Calculations with PBE, run in VASP, were set up to find the biaxial strain in the (001) plane at which the band gap of BP (zinc blende) reached 0.80 eV, give or take 0.02 eV. Only a fixed set of settings was available for the simulations: 0, +0.8, +1.6 and +2.4 %.

Starting at 0 %, the calculation returned 1.24 eV. Since the first run, at one end of the settings, had landed too high, the remaining candidates all lay on one side of it. The calculation at +1.6 % followed and returned 0.94 eV. A linear estimate from the last two runs put the target near +2.35 %, so the run was made at +2.4 %, the closest setting available. It gave 0.80 eV. That was close enough to 0.80 eV, and the search ended after three runs.